The goal is the strain along [110] under uniaxial stress that brings the mean nearest-neighbour distance of Si (diamond) to 2.3646 Å, within 0.0002 Å. We calculate with SCC-DFTB in DFTB+. A run is possible at -2.4, -1.2, 0, +1.2 and +2.4 %, and at no setting in between or beyond.

At 0 %, the first calculation yields 2.3640 Å. The value so far is too low. Since stretching a crystal usually moves its atoms apart, the search moves to +2.4 %, which gives 2.3660 Å. Drawing a straight line through the last two results, we expect the target at about +0.7 %. The run at +1.2 %, the nearest option, yields 2.3650 Å. Between 0 % and +1.2 % the result passes the target of 2.3646 Å, but both values stay outside the tolerance and no further setting is available. The best result is 2.3650 Å, at +1.2 %. A straight line through the two results reaches the target at about +0.7 %.

This table collects the runs described so far and keeps their order of execution.

| strain (%) | mean nearest-neighbour distance (Å) |
|---|---|
| 0 | 2.3640 |
| 2.4 | 2.3660 |
| 1.2 | 2.3650 |